At which biaxial strain in the (100) plane does the mean nearest-neighbour distance of ZnCoPdPt (Pmm2) reach 2.6814 Å, within 0.0030 Å? We answer this with SevenNet-l3i5 calculations in SevenNet. We pick the answer from -2, -1, 0, +1 and +2 %, because those are the only settings we can run.

We begin with 0 %, which gives 2.6619 Å. So far the result is too low. We know that stretching a crystal usually moves its atoms apart, so the next run uses +1 % and gives 2.6794 Å. That is close enough to the target of 2.6814 Å, and the search ends.